At which biaxial strain in the (0001) plane does the mean nearest-neighbour distance of In2AsP (R3m) come to 2.599 Å, within 0.002 Å? We run GFN1-xTB calculations in tblite 0.8.0 to find out. We restrict the search to -2.4, -1.2, 0, +1.2 and +2.4 %, since the setup allows runs at these settings only.

The first run, at 0 %, gives 2.590 Å.

The last run leaves the value too low. It is known that stretching a crystal usually moves its atoms apart. Accordingly, the next run takes +1.2 %, giving 2.598 Å. The value is close enough to 2.599 Å, so no further runs follow.